The task is to find, among 9 crystals of space group R3m, a crystal whose elastic constant C12 is 105 GPa within 4 GPa. Calculations with PET-OMat-S in UPET treat one candidate after another. Known from earlier work, the volume per atom of each candidate is shown below.

| candidate | volume per atom (Å³) |
|---|---|
| Al4SbAs2P | 24.4 |
| Zr2Ti5C3N4 | 10.7 |
| FeAgSeO | 16.0 |
| Li3Ti2Ir3B | 12.9 |
| V2Ni9W | 11.5 |
| Al4CdAs4Te | 25.6 |
| ZrCrSiC | 13.6 |
| Al5Ga3B2As10 | 21.7 |
| NiAgPI | 21.1 |

Within crystals of space group R3m, earlier results link a larger volume per atom to a lower elastic constant C12 in most cases. This points the search to the next candidate.

The first candidate is NiAgPI, with an elastic constant C12 of 44 GPa. The result is below the target. We turn to ZrCrSiC, whose volume per atom is smaller at 13.6 Å³, and obtain 106 GPa. The search stops here, since this crystal meets the requirement. It took two runs.